Memo: which of the crystals of three elements meets the wanted mean nearest-neighbour distance

The question is which of 11 crystals of three elements has a mean nearest-neighbour distance of 3.0017 Å, within 0.0300 Å. I calculate the mean nearest-neighbour distance with PET-MAD-S 1.6 in UPET 0.3.1, one candidate at a time.

The table below gives the known mean atomic mass of each candidate.

| candidate | structure | mean atomic mass (u) |
|---|---|---|
| Y2In3N5 | Immm | 59.2 |
| Sn4PbSe5 | I4/mmm | 107.7 |
| Co2NiS4 | spinel | 43.5 |
| HgSnN2 | R3m | 86.8 |
| Sc5Ga2N7 | R-3m | 33.0 |
| Hf3Co2Si3 | Cmcm | 92.2 |
| WSiAs | P4/nmm | 95.6 |
| MgCdSe2 | P-6m2 | 73.7 |
| NbAlRu2 | P4/mmm | 80.5 |
| TiNbC2 | R-3m | 41.2 |
| Lu2ScGa9 | P-3m1 | 85.2 |

My choice follows a trend from earlier results for crystals of three elements: a higher mean atomic mass mostly means a larger mean nearest-neighbour distance. First run: TiNbC2, giving 2.1937 Å. That is too low, so the next candidate should have a higher mean atomic mass. I chose Sn4PbSe5, whose mean atomic mass is 107.7 u. It gives 3.0006 Å. This crystal meets the criterion, so I stopped after two runs.